The aim is to identify the shear strain between [001] and [100] for which the mean nearest-neighbour distance of TiPdGe2 (Pmn2_1) equals 2.5640 Å to within 0.0007 Å. This is addressed by calculations with VASP 6.6.1 at the PBEsol level. Runs are possible at 0, +1.12, +2.25 and +3.38 % only, and no other settings were considered.

At 0 %, a value of 2.5686 Å is obtained.

A value that was too high was obtained at the extreme setting used first, so that only one side of the range was left to be searched. The calculation with +2.25 % gave 2.5592 Å.

A linear estimate from the last two runs places the target at about +1.1 %. The calculation is therefore performed at +1.12 %, the closest available setting, and yields 2.5638 Å.

This result meets the target within the tolerance. The search was accordingly concluded, three runs having been made in all.